Among 12 films with (110) faces that contain gold, I looked for one with a maximum atomic spin moment of 3.34 μB, within 0.10 μB. I calculated the maximum atomic spin moment with PBEsol in GPAW, one candidate at a time. From earlier calculations I already have the density of states near the Fermi level of every candidate. They are listed here:

```
candidate,crystal structure,film,DOS within 0.2 eV of the Fermi level (states/eV per atom)
TiCu2Au(110),P4/mmm,8.9 Å,0.88
TiAg2Au(110),P4/mmm,4.8 Å,0.75
TiAu2(110),I4/mmm,12.1 Å,0.74
Mn2AuIr(110),P4/mmm,4.0 Å,0.93
MnAlAu2(110),Heusler,4.4 Å,0.48
MnAu2(110),I4/mmm,4.7 Å,0.57
Mn2AlAu(110),Pmmm,9.0 Å,0.85
MnZn2Au(110),P4/mmm,5.9 Å,0.64
VAu4(110),I4/m,9.1 Å,0.89
MnAu4(110),I4/m,4.6 Å,0.33
NiAu2(110),–,"9 Å, Ni at the surface",1.23
Ni2AgAu(110),–,"8 Å, Au at the surface",1.42
```

I chose candidates using a trend from earlier results for films with (110) faces that contain gold. Within this group, a higher density of states near the Fermi level is mostly accompanied by a smaller maximum atomic spin moment.

I calculated TiAg2Au(110) first. The result was 0.86 μB. The result was below the target, so the next run was MnAlAu2(110), with its lower density of states near the Fermi level of 0.48 states/eV per atom. It gave 3.95 μB. Following a straight line through the last two results leads to a density of states near the Fermi level of about 0.53 states/eV per atom. I ran MnAu2(110), the nearest remaining candidate at 0.57 states/eV per atom, and obtained 3.93 μB. To bring the value down, I turned to a crystal with a higher density of states near the Fermi level. That was MnZn2Au(110), at 0.64 states/eV per atom, which gave 3.38 μB. With this result within the tolerance, the search is over after four runs, and this is the crystal I was after.